# Memo: which of the crystals of space group C2/m that contain nitrogen meets the wanted density of states near the Fermi level

I want to find which of the 8 crystals of space group C2/m that contain nitrogen reaches a density of states near the Fermi level of 0.343 states/eV per atom, within 0.006 states/eV per atom. To answer this I calculate one candidate at a time with PBE in FLEUR. For each candidate I already have the mean atomic mass:

```
candidate  mean atomic mass (u)
ZrTi3N4                    36.4
Zr3Ti2N5                   43.9
Zr2Ti3N5                   39.6
Ti3AlN4                    28.3
WN                         98.9
Hf5CN4                     96.0
Hf3NbN4                    85.6
HfNbN2                     74.9
```

Earlier results for crystals of space group C2/m that contain nitrogen show that those with a higher mean atomic mass mostly have a lower density of states near the Fermi level. This relation guides the choice among the candidates.

I began with Ti3AlN4. Its density of states near the Fermi level comes out as 0.400 states/eV per atom.

That is too high, so the next candidate should have a higher mean atomic mass. I chose Zr2Ti3N5, whose mean atomic mass is 39.6 u. It gives 0.421 states/eV per atom.

Contrary to the rule, Zr2Ti3N5 ends up further from the target. Mean atomic mass does not decide everything, and the search goes on. Since the result is above the target, I picked a crystal with a higher mean atomic mass: Hf3NbN4, at 85.6 u. It gives 0.330 states/eV per atom.

From the last two runs, a straight line reaches the target at a mean atomic mass of about 79.0 u. I took HfNbN2 (74.9 u), the nearest one left, and got 0.344 states/eV per atom.

That matches the target of 0.343 states/eV per atom, and the search ends after four runs.